The aim was to find, among 14 crystals that contain indium, a crystal with a band gap of 0.261 eV within 0.060 eV. Calculations used PBE+D3 in SIESTA 5.4.2, one candidate after another. Before these calculations, the structures were relaxed with r2SCAN. The table lists the mean atomic mass of each candidate, which was already known.

| candidate | structure | mean atomic mass (u) |
|---|---|---|
| AlGaIn2AsP3 | P1 | 62 |
| AlIn3N4 | Pm | 53 |
| AlGa2In3P6 | Cm | 58 |
| In2SeS | Pmn2_1 | 85 |
| Cs2InAgI6 | Fm-3m | 125 |
| In8AsP7 | Cm | 76 |
| Al5Ga2InAs2P6 | P1 | 45 |
| Cs2InAgF6 | Fm-3m | 60 |
| AlGa2In3Sb6 | Cm | 103 |
| GaIn3AsP3 | Cm | 73 |
| Ga5InN6 | P3m1 | 46 |
| Al3Ga2In3As2P6 | P1 | 56 |
| Cs2InAgCl6 | Fm-3m | 70 |
| Cs2InAgBr6 | Fm-3m | 97 |

For crystals that contain indium, earlier results show that the band gap is mostly smaller where the mean atomic mass is higher. The search made use of this.

AlGa2In3Sb6 was calculated first. It gives 0.000 eV.

To raise the result, we chose In2SeS, whose mean atomic mass is lower (85 u). This gives 1.243 eV.

The linear estimate for the mean atomic mass is 99 u. Among those left, Cs2InAgBr6 is closest, at 97 u. Its value is 0.300 eV.

It is therefore the crystal we were looking for. The search took three runs.